For SiGeSn2 (P-4m2), the question is which pressure yields a change in volume per atom of -8.398 %, within 0.300 %. The answer is sought through PBEsol calculations performed with VASP 6.6.1. The admissible settings are limited to 1.5, 3, 4.5 and 6 GPa.

At 3 GPa, the initial calculation yields -4.685 %. Since the value is too high and the direction is not yet known, 1.5 GPa is tried next. The result is -2.559 %. On a linear estimate from the last two runs, about 5.6 GPa is required. The run at 6 GPa, closest to this, gives -8.282 %. The value is sufficiently close to the target of -8.398 %, and the search is complete after three runs.

For reference, every run from the preceding account is given below in the sequence in which it was made.

```
pressure (GPa),change in volume (%)
3,-4.685
1.5,-2.559
6,-8.282
```